Finding the biaxial strain in the (001) plane that gives MgSe (zinc blende) a target in-plane stress

At what biaxial strain in the (001) plane does MgSe (zinc blende) reach an in-plane stress of -1.4 GPa, to within 0.1 GPa? To find out, we run PBEsol calculations in GPAW at several settings. The set of settings that can be run is fixed to -3, -1.5, +1.5 and +3 %.

Our first setting is +1.5 %, which gives 0.6 GPa. Running -3 % next gives -1.4 GPa. This setting was chosen because the value was too high and more stretching needs more tensile stress. This is within the tolerance of the target, so the search stops here.